Here the pressure serves as the setting to be tuned. The goal is a density of 5.657 g/cm³ for LaAsO4 (I4_1/amd), within 0.030 g/cm³, as calculated with PET-OMat-S+D3(BJ) in UPET 0.3.1. Each calculation must use one of the settings 0, 4, 8, 12 and 16 GPa. Settings outside this list are not available.

The search begins at 0 GPa, which gives 5.103 g/cm³. The last result was too low. The correction follows from the fact that pressure raises the density. The next run was made at 4 GPa. This gave 5.272 g/cm³.

Following a straight line through the two latest results, the target should lie near 13.1 GPa. The run is made at 12 GPa and yields 5.553 g/cm³. The last two runs suggest, by a linear estimate, a setting of about 15.0 GPa. The closest available one is 16 GPa. It gives 5.675 g/cm³. This value is within the tolerance. The search ends after four runs.

The table that follows records each run in the sequence in which it was performed.

```
pressure (GPa)  density (g/cm³)
0                         5.103
4                         5.272
12                        5.553
16                        5.675
```